The question here is which of 12 crystals that contain germanium has an effective hole mass of 2.49 mₑ, within 0.08 mₑ, with the effective hole mass calculated for one candidate at a time at the PBEsol level in Quantum ESPRESSO.

Earlier calculations provide the band gap for every candidate, as summarised below.

```json
[
  {"candidate": "GeC3O8 (C2)", "band gap (eV)": 4.184},
  {"candidate": "Si4GePbN8 (I-4)", "band gap (eV)": 1.802},
  {"candidate": "Si3GeO8 (P3)", "band gap (eV)": 4.699},
  {"candidate": "Zr3Ge3N8 (R-3m)", "band gap (eV)": 1.139},
  {"candidate": "Ge2As2O (Cmc2_1)", "band gap (eV)": 0.466},
  {"candidate": "SiGe5N8 (R-3m)", "band gap (eV)": 2.120},
  {"candidate": "ZrSiGeSnO8 (I-4m2)", "band gap (eV)": 2.892},
  {"candidate": "Ge2Pb3Te5 (R-3m)", "band gap (eV)": 0.429},
  {"candidate": "YTaGe2O8 (I-4m2)", "band gap (eV)": 3.717},
  {"candidate": "Zn4Si2GeSnN8 (P1)", "band gap (eV)": 1.878},
  {"candidate": "Hf3GeO8 (Immm)", "band gap (eV)": 2.219},
  {"candidate": "Cd4SiGeO8 (P2/m)", "band gap (eV)": 0.807}
]
```

Since earlier results for crystals that contain germanium show that those with a larger band gap mostly have a larger effective hole mass, the band gap of each candidate offered a guide to where its effective hole mass would lie. Beginning with YTaGe2O8, one obtains an effective hole mass of 2.58 mₑ. Too high a result leads next to ZrSiGeSnO8, whose band gap of 2.892 eV is smaller, and the calculation gives 2.44 mₑ. This crystal is therefore the one that was sought, and the search ended there.